For TiFe (CsCl type), we look for the share of Ti replaced by V at which the lattice parameter a comes to 4.029 Å, allowing a deviation of 0.005 Å. Each run uses PBEsol in GPAW. Calculations are available only at the following settings: 0, 33.3, 66.7 and 100 %.

To start, we try 0 %, which gives 4.132 Å. Our first choice was an extreme setting, and it produced a value that is too high. Only one side of the range is left to search. Running 33.3 % gives 4.093 Å. From a linear estimate based on the last two results, the target lies near 88 %. At 100 %, the closest setting, the result is 4.031 Å. This is within the tolerance, so the search ends.